## Which pressure gives the target lattice parameter a for Zr3HfO8 (Amm2)

Using UPET with PET-MAD-S 1.6, I looked for the pressure at which the lattice parameter a of Zr3HfO8 (Amm2) came to 3.5712 Å, allowing a deviation of 0.0030 Å. The calculations could only be run at 0, 5, 10 and 15 GPa.

My first run was at 0 GPa. It gave 3.5949 Å.

The result so far was too high, and pressure usually shortens the lattice parameters. That pointed to 5 GPa as the next setting, which gave 3.5708 Å.

With 3.5708 Å at 5 GPa, the target of 3.5712 Å was met, after two runs.